We now ask at which strain along [110] under uniaxial stress the density of states near the Fermi level of Mn2As (P4/nmm) reaches 0.59 states/eV per atom, to within 0.01 states/eV per atom, and we answer this with calculations using PBEsol in VASP 6.6.1. The calculations, however, can be carried out only at -2.4, -1.2, 0, +1.2 and +2.4 %, so any answer has to come from among these settings.

At 0 %, the first calculation gives a value of 0.61 states/eV per atom.

That lies above the target. With only one run we do not yet know which way to move, so we add a run at +2.4 %, which yields 0.57 states/eV per atom.

By a linear estimate from the last two runs, the target should lie at about +1.2 %. The run at +1.2 %, the nearest setting available, gives 0.59 states/eV per atom.

The result therefore lies close enough to the target of 0.59 states/eV per atom, and we stop after three runs.